We determine the share of Te replaced by S at which the volume per atom of ZnTe (zinc blende) reaches 28.19 Å³, within 0.40 Å³, using PBEsol calculations in VASP. Calculations are available only at 0, 25, 50, 75 and 100 %.

Starting at 100 %, we obtain 19.23 Å³.

Because the first run, at the end of the range, produced a value below the target, the search continued on the only side left. The run at 75 % gave 21.27 Å³.

Since the last step approached the target without reaching it, we go further, to 25 %, and obtain 25.59 Å³.

The last step moved in the right direction but not far enough, so the next run is at 0 %, further on. It gives 27.93 Å³.

With this, the search for 28.19 Å³ is complete after four runs.

The table below lists every run described above, in chronological order.

| share replaced (%) | volume per atom (Å³) |
|---|---|
| 100 | 19.23 |
| 75 | 21.27 |
| 25 | 25.59 |
| 0 | 27.93 |